## Ru (hcp): strain along [1-100] under uniaxial stress required for a given Fermi velocity

The question was at which strain along [1-100] under uniaxial stress the Fermi velocity of Ru (hcp) would be 6.48 ×10⁵ m/s, with a tolerance of 0.01 ×10⁵ m/s. It was answered by runs with PBEsol in the unnamed plane-wave code. The available settings were limited to 0, +1.2, +2.4 and +3.6 %, and no runs were made at other values.

The search began at 0 %, where the calculation gave 6.59 ×10⁵ m/s. The value from the first run was too high, and that run had already used a setting at the limit of the range. This left settings on one side only. The run with +1.2 % gave 6.54 ×10⁵ m/s. A linear estimate from the last two runs gave about +2.6 %, and the calculation was therefore made at +2.4 %, the nearest setting, yielding 6.48 ×10⁵ m/s. With this value inside the tolerance, the search was complete after three runs.

All runs were recorded in the table below, in the order in which they were carried out.

```
strain (%)  mean Fermi velocity (×10⁵ m/s)
0                                     6.59
1.2                                   6.54
2.4                                   6.48
```